Among 12 crystals with the rock-salt structure, a crystal is sought with a density of 5.9 g/cm³, within a tolerance of 0.2 g/cm³. The density of each candidate is calculated in turn with PET-MAD-S 1.6, using UPET 0.3.1.

For each candidate, the mean atomic mass is already available and is listed below.

\begin{tabular}{lr}
\hline
candidate & mean atomic mass (u) \\
\hline
ZnO & 40.69 \\
LiBr & 43.42 \\
ScS & 38.51 \\
SiSn & 73.40 \\
GaSb & 95.74 \\
TaC & 96.48 \\
AgF & 63.43 \\
TlF & 111.69 \\
TiN & 30.94 \\
NaSi & 25.54 \\
SnSb & 120.23 \\
SrO & 51.81 \\
\hline
\end{tabular}

For crystals with the rock-salt structure, earlier results suggest that a higher mean atomic mass usually accompanies a higher density, and the candidates are chosen with this in mind.

For TlF, the first candidate, the calculation yields 8.6 g/cm³.

This result is too high, so a crystal with a lower mean atomic mass is taken next: GaSb, with a mean atomic mass of 95.74 u. It gives 6.7 g/cm³.

To lower the result, the search moves to a lower mean atomic mass, selecting SiSn (73.40 u). The value obtained is 5.4 g/cm³.

The search concluded without a result after three runs. Taken together with the guiding criterion, the computed values indicate a mean atomic mass between 73.40 u and 95.74 u for the sought crystal, but no untried candidate lies within that range. Of the crystals studied, SiSn came nearest, with 5.4 g/cm³.